The 8 crystals with the zinc-blende structure considered here are calculated one at a time with AK13 in VASP, until one gives a band gap of 2.2 eV within 0.1 eV. The crystal structures had previously been relaxed with r2SCAN. The known mean atomic masses of the candidates are as follows.

```
candidate  mean atomic mass (u)
InAs                       94.9
ZnS                        48.7
SiGe                       50.4
CdTe                      120.0
BeSe                       44.0
AlAs                       51.0
InSb                      118.3
InP                        72.9
```

The choice is guided by earlier results for crystals with the zinc-blende structure, in which a higher mean atomic mass is mostly accompanied by a smaller band gap. The search begins with InSb, which gives 0.3 eV. The value lies below the target, so InP, whose mean atomic mass of 72.9 u is lower, is calculated next, giving 1.7 eV. Linear estimation from the last two results points to a mean atomic mass near 56.7 u. AlAs, whose mean atomic mass is 51.0 u, is the closest left, and it gives 2.8 eV. Outcome: no match found. The results gathered, taken together with the rule that steered the search, place the mean atomic mass of the wanted crystal between 51.0 u and 72.9 u. No remaining candidate has a mean atomic mass in that interval. Closest result: InP, with 1.7 eV.